**Finding the biaxial strain in the (001) plane at which SiC (zinc blende) reaches a target band gap**

For SiC (zinc blende), the biaxial strain in the (001) plane is sought at which the band gap comes to 1.15 eV, with a tolerance of 0.02 eV. Each run is a PBEsol+D3(BJ) calculation in PySCF. Before these calculations, all structures were relaxed with PBEsol. Calculations are available only at -3.6, -2.4, -1.2 and 0 %.

Beginning at 0 %, the calculation returns 1.27 eV. A value that is too high at the extreme setting of the range leaves only one direction open. The search continued with -1.2 % and obtained 1.14 eV. The result is close enough to 1.15 eV to lie within the tolerance, so the search stops here.